For Mg2IBr3 (P3m1), the goal is a volume per atom of 25.885 Å³, with a tolerance of 0.100 Å³. The setting to vary is the pressure, and each run is a PBE+D3(BJ) calculation in VASP. The available runs cover 0, 1, 2 and 3 GPa and nothing in between.

Starting from 1 GPa, the calculation gives 26.814 Å³. The value so far is too high. Since pressure lowers the volume per atom, the next setting to try is 3 GPa, which gives 25.200 Å³.

A linear estimate from the last two results points to about 2.2 GPa. We run the nearest available setting, 2 GPa, and get 25.919 Å³. This lies close enough to the target to end the search.

Listed below, in order of execution, are the runs that the text has just walked through.

| pressure (GPa) | volume per atom (Å³) |
|---|---|
| 1 | 26.814 |
| 3 | 25.200 |
| 2 | 25.919 |